Out of 13 crystals of space group Fm-3m, one with a band gap of 2.257 eV is wanted, within 0.090 eV. The band gap of each candidate is calculated separately, with AM05 in Elk 10.4.9. The calculations were performed on crystal structures previously relaxed with PBEsol. The table below lists the mean atomic mass of each candidate, which is already known.

```json
[
  {"candidate": "Sr2TiPbO6", "mean atomic mass (u)": 52.63},
  {"candidate": "Cs2SnI6", "mean atomic mass (u)": 127.33},
  {"candidate": "In6Br3N", "mean atomic mass (u)": 94.26},
  {"candidate": "V3Cr", "mean atomic mass (u)": 51.21},
  {"candidate": "Li6Br3N", "mean atomic mass (u)": 29.54},
  {"candidate": "Ba2TiPbO6", "mean atomic mass (u)": 62.57},
  {"candidate": "K2TaBiO6", "mean atomic mass (u)": 56.41},
  {"candidate": "Cs2AgAsCl6", "mean atomic mass (u)": 66.13},
  {"candidate": "VCr3", "mean atomic mass (u)": 51.73},
  {"candidate": "K2TaNbO6", "mean atomic mass (u)": 44.80},
  {"candidate": "Cs2AgSbCl6", "mean atomic mass (u)": 70.81},
  {"candidate": "TiTaRh6", "mean atomic mass (u)": 105.78},
  {"candidate": "Ca2TiPbO6", "mean atomic mass (u)": 43.12}
]
```

Since earlier results for crystals of space group Fm-3m mostly pair a higher mean atomic mass with a smaller band gap, the mean atomic mass of each candidate serves as a guide to its band gap.

The search begins with K2TaNbO6. Its band gap is 1.795 eV. The result is below the target. We therefore move to a crystal with a lower mean atomic mass, namely Li6Br3N (29.54 u), which gives 2.324 eV. With this result, the search for a crystal near 2.257 eV is complete.